Which of 11 films that contain antimony has an electron affinity of 3.492 eV, within 0.090 eV? The electron affinity is calculated for one candidate at a time with PBEsol in GPAW 26.7.0. Before these calculations, the structures were relaxed with LDA. From earlier calculations, the candidates have the following band gaps.

```
candidate	crystal structure	film	band gap (eV)
GaSb(110)	zinc blende	17.1 Å	0.48
Ge2Sb2Se5(010)	Cm	11.2 Å	0.47
Al3GaSbAs3(010)	Cm	10.2 Å	0.57
Li3Zn2SbO6(010)	C2/m	13.4 Å	2.50
In5Bi2Sb3(110)	–	11 Å, Bi at the surface	0.47
Ga2SbP(11-20)	R3m	4.0 Å	1.56
Na2YSbF8(11-20)	–	8 Å, Sb at the surface	4.74
SrLiSb(010)	Pnma	9.5 Å	1.12
LiZnSb(11-20)	P6_3mc	6.5 Å	0.28
AlInSbP(11-20)	R3m	8.4 Å	0.92
GaInSb2(11-20)	R3m	8.9 Å	0.73
```

Candidates are selected according to a trend among films that contain antimony: earlier results show that a larger band gap mostly goes with a smaller electron affinity.

AlInSbP(11-20) is taken first and gives 3.947 eV. The value is too high. Ga2SbP(11-20) is calculated next, because its band gap of 1.56 eV is larger. The result is 3.537 eV. It is thus the crystal sought, found after two runs.